The question addressed was at which biaxial strain in the (001) plane the mean nearest-neighbour distance of Sr3NbRu2O9 (Cmmm) attains 2.1158 Å, within 0.0020 Å. It was answered by PBE calculations performed with VASP. The accessible settings are restricted to -2, -1, 0, +1 and +2 %, and no runs are possible at any other value.

The starting point was 0 %, for which 2.1385 Å was found.

A value that is too high has been obtained up to this point. Since stretching a crystal usually moves its atoms apart, the setting -1 % is selected next, and the result is 2.1272 Å.

Drawing a straight line through the last two points yields about -2.0 % for the target. The next run was therefore performed at -2 %, giving 2.1160 Å.

This lies within the tolerance, and the search is ended.

The runs are summarized below in chronological order.

```
strain (%)  mean nearest-neighbour distance (Å)
0                                        2.1385
-1                                       2.1272
-2                                       2.1160
```